This example asks at which pressure the lattice parameter a of NaPTeSe (P3m1) equals 4.3902 Å, to within 0.0080 Å. We answer it by calculations in VASP with PBEsol. Calculations are available only at the following settings: 0, 1.5, 3 and 4.5 GPa.

Our starting point is 4.5 GPa, which gives 4.2917 Å. The value so far is too low. Since pressure usually shortens the lattice parameters, the next setting should lie on the side this indicates, so we try 1.5 GPa. It gives 4.3859 Å. With this, the target of 4.3902 Å is met within the tolerance, and the search is complete.